We look for the biaxial strain in the (0001) plane at which AlBN2 (R3m) has a phonon-limited electron mobility at 300 K normal to the strained plane of 287 cm²/(V s), within 9 cm²/(V s). The runs use PBEsol in Quantum ESPRESSO. The mobility also draws on other calculations: HSE06 bands from VASP, and GGA electron–phonon couplings from Quantum ESPRESSO. The set of settings for which results can be obtained is limited to -1.6, -0.8, 0, +0.8 and +1.6 %.

Starting at 0 % gives 366 cm²/(V s). Too high, direction unknown. Second run at +0.8 %: 312 cm²/(V s).

The last step went the right way but not far enough, so the next run is at +1.6 %, further on. It gives 267 cm²/(V s). Between +0.8 % and +1.6 % there is no further setting, and the target 287 cm²/(V s) falls between their results. Neither is within the tolerance. The best available setting is +1.6 %, which gives 267 cm²/(V s). Interpolating linearly gives an estimate of about +1.24 %.